# Matching a target volume per atom within crystals that contain lanthanum

Which of these 11 crystals that contain lanthanum reaches a volume per atom of 22.41 Å³ (within 0.50 Å³)? We check one candidate after another with PBEsol calculations in the unnamed code. Here are the candidates with their known mean atomic mass:

```
candidate    structure  mean atomic mass (u)
LaGa3       Cu3Au type                  87.0
LaGaRu          P4/nmm                 103.2
LaAl2BiO6        I-42m                  49.8
La2TiGaO6       P4/mmm                  49.1
LiLaNb2O7        I-4m2                  40.3
LaScAl2O6          R32                  33.4
La11In9Ni4        Cmmm                 116.5
SrLaNb2O6        I-42m                  50.8
LaRu2As2        I4/mmm                  98.2
LiLaIn6         P4/mmm                 104.3
LaCo2B2         I4/mmm                  55.7
```

To choose among the candidates, we lean on earlier results for crystals that contain lanthanum. In those, a higher mean atomic mass mostly came with a larger volume per atom.

1. First up is LaCo2B2, with a volume per atom of 12.82 Å³.
2. Too low, so the next candidate should have a higher mean atomic mass. We take LiLaIn6 (104.3 u) and get 24.17 Å³.
3. A linear estimate from the last two results points to a mean atomic mass of roughly 96.8 u. The closest remaining candidate is LaRu2As2, at 98.2 u, which gives 18.29 Å³.
4. Drawing a straight line through the last two points, the target should be near a mean atomic mass of 102.5 u. We take LaGaRu (103.2 u), the nearest one left, and get 22.08 Å³.

This is close enough to the target of 22.41 Å³, so the search ends with this crystal after four runs.